# Searching crystals that contain nitrogen for a chosen effective hole mass

Which of 11 crystals that contain nitrogen has an effective hole mass of 0.799 mₑ, within 0.060 mₑ? We calculate the effective hole mass with r2SCAN+rVV10 in VASP 6.6.1, one candidate at a time.

From earlier calculations, the candidates have the following values of band gap.

| candidate | structure | band gap (eV) |
|---|---|---|
| Ga2InBN4 | P3m1 | 1.39 |
| LaHfNO2 | Pmma | 1.67 |
| AlB2PN2 | I-4m2 | 1.38 |
| Ca3PN | Pm-3m | 1.08 |
| BAsN2 | R3m | 1.58 |
| Al2B4P3N3 | Amm2 | 0.94 |
| YSc4InN6 | Cm | 0.95 |
| Ge2N2O | Imm2 | 3.18 |
| YScInN3 | I4mm | 1.04 |
| GaB2N3 | Amm2 | 3.76 |
| Ga5BN6 | P-62m | 2.20 |

Earlier results for crystals that contain nitrogen show that those with a larger band gap mostly have a larger effective hole mass. We use this to guide the choice of the next candidate.

1. We begin with AlB2PN2. Its effective hole mass comes out as 0.390 mₑ.
2. The value falls short of the target, so we go to a larger band gap. For Ga5BN6 (band gap 2.20 eV), the result is 1.844 mₑ.
3. From a linear estimate, a band gap of about 1.61 eV should hit the target. Of the remaining crystals, BAsN2 is closest at 1.58 eV, and its result is 1.394 mₑ.
4. Since the result is above the target, we look for a smaller band gap. Ga2InBN4, at 1.39 eV, gives 0.651 mₑ.

The search ends without finding the crystal. As the rule guiding the search and the results so far suggest, its band gap should be between 1.39 eV and 1.58 eV. No candidate that has not yet been tried lies in this interval. Of the crystals computed, Ga2InBN4 gave the closest value, 0.651 mₑ.